## Strain along [001] under uniaxial stress as a handle on the volume per atom of TaP (I4_1md)

Let's find, for TaP (I4_1md), the strain along [001] under uniaxial stress at which the volume per atom is 15.591 Å³, allowing 0.010 Å³ either way. The calculations are done with PBEsol in the unnamed code. The runs available to us cover -2, -1, 0, +1 and +2 %, and nothing in between.

Starting with -2 %, the result is 15.300 Å³. So far the result is too low. We know that stretching a crystal usually gives it more volume. That points us to -1 %, which comes out at 15.370 Å³.

A linear estimate from the last two runs points to about +2.2 %. Taking the nearest available setting, +2 %, we get 15.587 Å³. Close enough to 15.591 Å³, and the search ends after three runs.